We look for a crystal among 11 crystals of space group P4/mmm whose formation energy is -3.18 eV/atom, to within 0.10 eV/atom. Each candidate is calculated in turn with LDA, using GPAW 26.7.0. For each candidate, the mean nearest-neighbour distance is already known from previous calculations. The values are:

| candidate | mean nearest-neighbour distance (Å) |
|---|---|
| Sr2NbAlO6 | 2.0573 |
| ZrHfGe2 | 2.6713 |
| Sr2ZrTiO6 | 2.1136 |
| La2AlFeO6 | 2.0276 |
| Ba2ZrTiO6 | 2.1583 |
| NbMo2 | 2.7171 |
| Mg3ZnO4 | 2.0772 |
| V3Mo | 2.5744 |
| CsPbI2Br | 3.2300 |
| Ga2IrRu | 2.5692 |
| HfTaN2 | 2.1992 |

Among crystals of space group P4/mmm, a larger mean nearest-neighbour distance has mostly gone together with a higher formation energy in earlier results. The search uses this as a guide.

The search begins with Ga2IrRu. Its calculated formation energy is -0.41 eV/atom. To bring the value down, we go to a smaller mean nearest-neighbour distance. The candidate La2AlFeO6, at 2.0276 Å, gives -3.20 eV/atom. Since this is within the tolerance of the target, no further crystals need to be examined.